We are given 14 crystals that contain gallium. We look for one whose formation energy equals -0.560 eV/atom to within 0.090 eV/atom. Each candidate is calculated separately with PBEsol in Quantum ESPRESSO 7.5. Earlier calculations give the volume per atom of each candidate. The table below lists these values.

| candidate | volume per atom (Å³) |
|---|---|
| Y2Sc5GaN8 (C222) | 11.844 |
| GaHO2 (R-3m) | 7.754 |
| GaInAg2O4 (P-3m1) | 13.226 |
| Al2GaIn2As5 (C2) | 24.778 |
| NbGaO4 (I-4m2) | 12.163 |
| Y2AlGaO6 (Cm) | 12.024 |
| Al3GaSb3P (Amm2) | 26.703 |
| ScGa3O6 (P-3m1) | 10.623 |
| YAlGa2N4 (I-4) | 12.547 |
| YGaN2 (I-42d) | 13.002 |
| GaSn11 (Cm) | 26.018 |
| Al3GaAs2P2 (Pm) | 21.566 |
| Ga2In4Sb3As3 (P3m1) | 29.466 |
| HfGa4O8 (C2/m) | 11.777 |

Among crystals that contain gallium, a larger volume per atom mostly goes with a higher formation energy. This is known from earlier results. It helps us choose the next candidate.

First we take NbGaO4. Its formation energy is -2.333 eV/atom. This is too low. So we choose a crystal with a larger volume per atom: GaSn11, with 26.018 Å³. It gives -0.023 eV/atom. We draw a straight line through the last two results. It reaches the target near a volume per atom of 22.797 Å³. The closest candidate left is Al3GaAs2P2 (21.566 Å³), which gives -0.459 eV/atom. This is too high. So we choose a crystal with a smaller volume per atom: GaInAg2O4, with 13.226 Å³. It gives -1.135 eV/atom. Consider the range that the search rule and the earlier results allow. The wanted volume per atom lies between 13.226 Å³ and 21.566 Å³. We check the untried candidates against this range. None of them falls inside it. The best result remains -0.459 eV/atom, obtained for Al3GaAs2P2.